Target volume per atom for CoSb2 (P2_1/c): scan of strain along [100] under uniaxial stress

At which strain along [100] under uniaxial stress does the volume per atom of CoSb2 (P2_1/c) reach 20.07 Å³ within 0.01 Å³? Determined by calculations with PET-MAD-S 1.6 in UPET. Only the settings -0.5, 0, +0.5 and +1 % are available for runs.

Run 1 at 0 %: 20.12 Å³.
The value so far is too high. Since stretching a crystal usually gives it more volume, the next setting is -0.5 %, which gives 20.07 Å³.
That matches 20.07 Å³ within tolerance, and the search stops here, after two runs.